Dependence of the band gap of MoS2 (R3m) on biaxial strain in the (0001) plane

For MoS2 (R3m), the biaxial strain in the (0001) plane was sought at which the band gap equalled 0.64 eV to within 0.01 eV. The band gap was calculated with LDA using SIESTA. The calculations were restricted to -1.5, -0.75, 0, +0.75 and +1.5 %, and no other settings were available.

The first run, at +1.5 %, gave 0.62 eV.

Because the opening run sat at an extreme of the range and its result fell short of the target, the search continued from the one side left open. Setting +0.75 % was tried next and yielded 0.64 eV.

The value was within the tolerance, so the search concluded after two runs.